Among 14 crystals of space group Cm, a crystal with a band gap of 3.334 eV, within 0.100 eV, is sought. Calculations with PBEsol+D3 in GPAW are carried out for one candidate after another. The geometries were taken from an earlier relaxation with PBEsol.

Known values of the mean atomic mass for the candidates are given in the following table.

| candidate | mean atomic mass (u) |
|---|---|
| Al7GaN8 | 23 |
| Al3InCd2O8 | 39 |
| AuHgPbP2 | 133 |
| AlGa5P3N3 | 43 |
| AlIn3SbP3 | 73 |
| AuHgPbSb2 | 170 |
| Si2GeSnC2 | 45 |
| Al7InN8 | 26 |
| AlGa5P5N | 45 |
| Al5GaAs3P3 | 44 |
| AuHgPbAs2 | 151 |
| Al6SbAs4P | 51 |
| Al2GaN3 | 28 |
| Ga5As3P2 | 64 |

In the earlier results for crystals of space group Cm, the band gap was mostly smaller for crystals whose mean atomic mass is higher. This trend guided the order in which candidates were examined.

First, AlIn3SbP3 is calculated, giving a band gap of 0.000 eV. With the result too low, Al7GaN8 is taken next, as its mean atomic mass of 23 u is lower. It gives 3.795 eV. A straight line through the last two results puts the target at a mean atomic mass of about 29 u. Of the remaining candidates, Al2GaN3 comes closest with 28 u, and it gives 3.364 eV. The target of 3.334 eV is matched within the tolerance by this crystal, and the search was closed after three runs.